This workflow searches for the strain along [001] under uniaxial stress that brings the mean nearest-neighbour distance of ZrNiPt2Si4 (Pm) to 2.4161 Å (tolerance 0.0007 Å). Each run is a PBEsol calculation in VASP 6.6.1. Runs are possible at -2.4, -1.2, 0, +1.2 and +2.4 % and at no other setting.

The first run, at 0 %, gives 2.4223 Å. At this point the result is too high. It is known that stretching a crystal usually moves its atoms apart, so the search moves to -1.2 %, obtaining 2.4190 Å. Drawing a straight line through the two most recent points suggests about -2.3 %. The closest setting that can be used is -2.4 %, yielding 2.4156 Å. With this value inside the tolerance, the workflow finishes.